**Biaxial strain in the (0001) plane and the phonon-limited electron mobility at 300 K normal to the strained plane of InAgO2 (R-3m)**

The task is to find the biaxial strain in the (0001) plane that brings the phonon-limited electron mobility at 300 K normal to the strained plane of InAgO2 (R-3m) to 417.88 cm²/(V s). A deviation of up to 2.00 cm²/(V s) is accepted. We use PBEsol in Quantum ESPRESSO 7.5. Mobilities combine HSE06 bands (VASP) with GGA electron–phonon couplings (Quantum ESPRESSO). The calculations can be done at -0.5, 0, +0.5 and +1 % only.

We start at +0.5 %. The result is 405.45 cm²/(V s). This value is too low. With only one run, the direction is open. A second run at −0.5 % gives 436.07 cm²/(V s). The last two runs define a straight line. It meets the target near +0.09 %. The nearest setting we can use is 0 %, which gives 417.25 cm²/(V s). The value falls within the tolerance. The search took three runs in all.

The following table gives every run, in the order of calculation.

| strain (%) | phonon-limited electron mobility at 300 K normal to the strained plane (cm²/(V s)) |
|---|---|
| 0.5 | 405.45 |
| −0.5 | 436.07 |
| 0 | 417.25 |